**Screening crystals with the rock-salt structure for a target Fermi velocity**

Using WC in Quantum ESPRESSO 7.5, we calculate the Fermi velocity of 8 crystals with the rock-salt structure one by one until one reaches 15.10 ×10⁵ m/s within 0.20 ×10⁵ m/s. Earlier calculations give the mean nearest-neighbour distance of each candidate, as the table lists.

| candidate | mean nearest-neighbour distance (Å) |
|---|---|
| VN | 2.041 |
| SnAs | 2.855 |
| GaSb | 2.851 |
| ZrN | 2.280 |
| HfN | 2.253 |
| TiN | 2.106 |
| YS | 2.735 |
| NbC | 2.229 |

The choice follows a trend in earlier results for crystals with the rock-salt structure: a larger mean nearest-neighbour distance usually comes with a higher Fermi velocity.

NbC comes first and gives 8.16 ×10⁵ m/s.

Too low. The next candidate, GaSb, has a larger mean nearest-neighbour distance (2.851 Å) and yields 11.69 ×10⁵ m/s.

The result falls short of the target. We therefore pick SnAs, whose mean nearest-neighbour distance is larger at 2.855 Å, and obtain 15.10 ×10⁵ m/s.

This crystal meets 15.10 ×10⁵ m/s, and the search concludes.